The task is to pick, from 9 crystals that contain scandium, the one whose band gap is 1.467 eV within 0.100 eV. We work through the candidates one by one, using r2SCAN in GPAW. The following table collects the formation energy of each candidate from earlier calculations.

| candidate | structure | formation energy (eV/atom) |
|---|---|---|
| LuScAl2O6 | P2_1/c | -3.3423 |
| Sc3Ge2BiTe8 | Pm | -0.5544 |
| ScAu3 | P6_3/mmc | -0.6373 |
| Sc2Se3 | R-3c | -1.9446 |
| ScAlCd4O7 | P6_3/mmc | -2.0027 |
| Sc2Ti2O7 | Fd-3m | -3.4771 |
| Y6ScBN8 | P2/m | -1.4027 |
| Y3Sc3FeSbP | Pm | -0.6642 |
| MgScInC | P-6m2 | -0.2803 |

Among crystals that contain scandium, earlier results show that the band gap is mostly smaller when the formation energy is higher. This guides our choice of candidate. First up is ScAu3, for which we obtain 0.000 eV. To bring the value up toward the target, we try Sc2Se3, with a lower formation energy of -1.9446 eV/atom. The result is 1.464 eV. The search ends with Sc2Se3, at 1.464 eV. That meets the target, and it needed two runs.